Among 11 crystals of three elements, I looked for one with a minimum direct gap of 2.4 eV within 0.2 eV, calculating the minimum direct gap with G0W0@LDA in ABINIT for one candidate at a time. The structures used here had been relaxed with PBEsol in advance.

The following table lists the mean atomic mass, already known for every candidate.

```
candidate            mean atomic mass (u)
YTaO4 (Cmmm)                         55.6
SnNF (half-Heusler)                  50.6
Al3SbAs2 (P3m1)                      58.8
LiNbO3 (Amm2)                        29.6
ScInN2 (P3m1)                        46.9
MgTiO3 (R3m)                         24.0
Tl2BrCl (P4/mmm)                    131.0
ZrTiO4 (P-4m2)                       33.8
SrClF (P4/nmm)                       47.4
AlIn2P3 (P3m1)                       58.3
SrTiO3 (R3m)                         36.7
```

Earlier results for crystals of three elements show that those with a higher mean atomic mass mostly have a smaller minimum direct gap. I used this trend to guide the choice of candidates.

I began with Al3SbAs2 and found a minimum direct gap of 1.2 eV.

That is too low. Moving to a lower mean atomic mass, I calculated ScInN2, whose mean atomic mass is 46.9 u, and found 2.3 eV.

I find that ScInN2 satisfies the target with 2.3 eV, reached after two runs in total.